Searching films that contain arsenic for a wanted electron affinity

This search asks which of 16 films that contain arsenic reaches an electron affinity of 4.585 eV, within 0.050 eV. We use r2SCAN+D3(BJ) in VASP 6.6.1 and calculate one candidate at a time. Keep in mind that a different method, PBEsol, was used to relax the crystal structures before these calculations were done. The following table gives, for each candidate, the band gap found in earlier calculations.

| candidate | crystal structure | film | band gap (eV) |
|---|---|---|---|
| Ga3AsP2(110) | Cmc2_1 | 11.4 Å | 1.608 |
| GaInAs2(010) | Cm | 6.2 Å | 0.543 |
| InAs(110) | zinc blende | 12.9 Å | 0.911 |
| Al2InSbAs2(010) | Imm2 | 8.5 Å | 0.787 |
| BAs(110) | – | 12 Å, As at the surface | 0.397 |
| Al3As2P(11-20) | P3m1 | 5.9 Å | 0.539 |
| Al2BAs2P(010) | – | 11 Å, P at the surface | 0.934 |
| AlInAsP(11-20) | P3m1 | 8.2 Å | 1.982 |
| Ga3In2As5(11-20) | R3m | 4.1 Å | 1.811 |
| BiAsTeO2(101) | – | 8 Å, As at the surface | 0.949 |
| Ga3AsPN(010) | Cm | 5.5 Å | 0.962 |
| In3As2N(11-20) | P3m1 | 4.0 Å | 1.780 |
| Al6As5P(010) | Cm | 18.0 Å | 1.276 |
| Al2GaSb2As(100) | Imm2 | 8.5 Å | 1.080 |
| AlGaAsN(11-20) | R3m | 7.1 Å | 0.713 |
| Cd4AsPCl2(11-20) | – | 9 Å, As at the surface | 1.177 |

To choose among the candidates, we relied on a trend seen in earlier results for films that contain arsenic: a larger band gap mostly goes with a smaller electron affinity. We begin the search with BAs(110) and obtain an electron affinity of 4.893 eV. That is too high. The next candidate should have a larger band gap, so we choose AlGaAsN(11-20), with 0.713 eV, and obtain 4.452 eV. Drawing a straight line through the last two results, we expect the target near a band gap of 0.618 eV. The closest remaining candidate is GaInAs2(010) (0.543 eV), which yields 4.608 eV. This crystal is therefore the one we set out to find, with 4.585 eV as the target, and no further candidates needed checking.